### Finding the strain along [001] under uniaxial stress that gives IrSi2 (fluorite) a chosen uniaxial stress

The aim is a uniaxial stress of 0.76 GPa for IrSi2 (fluorite), within 0.08 GPa, and the setting to vary is the strain along [001] under uniaxial stress. Each run is an r2SCAN calculation in VASP. For this question I work with the settings -2.4, -1.2, +1.2 and +2.4 % only, because those are the ones at which a run can be done.

At −1.2 % I obtain −0.21 GPa. Since the value is too low and more stretching needs more tensile stress, I shift to +1.2 %. The result there is 0.22 GPa. I have not gone far enough yet, although the direction is right. At +2.4 % I get 0.76 GPa. At +2.4 %, with 0.76 GPa, the target of 0.76 GPa is met after three runs.